We search 10 crystals of space group P3m1 for a formation energy of -0.83 eV/atom, within 0.03 eV/atom, calculating one candidate at a time with PBE+D3(BJ) in GPAW. Our starting point is the mean atomic mass of each candidate, listed below.

| candidate | mean atomic mass (u) |
|---|---|
| ZrAsBr | 82 |
| ZrSn2Se5S | 84 |
| AuBiS2 | 118 |
| MgZnTe2 | 86 |
| ScVSe2S2 | 53 |
| ZrTi2SeS5 | 47 |
| NbFeW2S8 | 64 |
| Pt4Te4Se3S | 130 |
| ReMoSn2S8 | 65 |
| GaInSe2 | 86 |

Earlier results on crystals of space group P3m1 point to a trend: where the mean atomic mass is higher, the formation energy is mostly higher. This trend guides the choice.

The first candidate is AuBiS2. It gives -0.01 eV/atom. Since the value lies above the target, we move to a lower mean atomic mass and take NbFeW2S8, at 64 u. It yields -0.87 eV/atom. Joining the last two results with a straight line, we expect the target near a mean atomic mass of 67 u. The nearest candidate left is ReMoSn2S8, with 65 u. It yields -0.41 eV/atom. After three runs, we stop the search. The rule and the results point to a mean atomic mass between 64 u and 65 u, and no candidate we have not yet tried lies in that window. NbFeW2S8 comes closest, with -0.87 eV/atom.